### Solving for the biaxial strain in the (100) plane at which SiGe4 (C2/m) reaches a target minimum direct gap

The biaxial strain in the (100) plane is varied for SiGe4 (C2/m). The aim is a minimum direct gap of 0.220 eV, with a tolerance of 0.020 eV. SIESTA 5.4.2 computes each run with revPBE. All structures had been relaxed with PBE before this step. The available settings are -1.6, -0.8, 0 and +0.8 %. No others can be used.

A run at 0 % comes first. It returns 0.380 eV. Too high. A single run cannot show the direction. The next run is at −0.8 %. It yields 0.466 eV. From the last two runs, a straight line gives about +1.49 %. We take +0.8 %, the nearest setting. It returns 0.209 eV. This meets the target. The answer is +0.8 %, with 0.209 eV. The search took three runs.